A target work function among films with (100) faces

The candidates are 10 films with (100) faces. The goal is a work function of 4.842 eV, within 0.050 eV. Each candidate is calculated separately with PBEsol in GPAW.

The table below gives the known mean nearest-neighbour distance of each candidate. The values are taken from earlier calculations.

```
candidate      crystal structure                    film  mean nearest-neighbour distance (Å)
Lu2Pd2Pb(100)             P4/mbm                   3.8 Å                               2.7820
Ni3SiGe2(100)                  –  8 Å, Si at the surface                               2.3075
CoNiCuRu(100)              I-4m2                   5.3 Å                               2.4470
CuW(100)                  P4/nmm                   7.9 Å                               2.4990
VMnO4(100)                  Cmmm                  12.6 Å                               1.8292
CoMoGe2(100)                P2_1                   9.6 Å                               2.3604
Ti2SiC(100)                 Imm2                   4.4 Å                               2.0994
TaAsP(100)                  C2/m                  11.9 Å                               2.5439
TiTa(100)                   Cmmm                   9.7 Å                               2.7366
Ti2Cu(100)                I4/mmm                   5.8 Å                               2.6670
```

In earlier results for films with (100) faces, the mean nearest-neighbour distance and the work function mostly move in opposite directions. Candidates with a larger mean nearest-neighbour distance are therefore expected to have a smaller work function. This guides the choice. CoMoGe2(100) is calculated first. It gives 4.611 eV. Since the value is too low, the next crystal needs a smaller mean nearest-neighbour distance. Ni3SiGe2(100) has a mean nearest-neighbour distance of 2.3075 Å. Its calculated value is 4.855 eV. The sought crystal has been found. No further candidates are checked.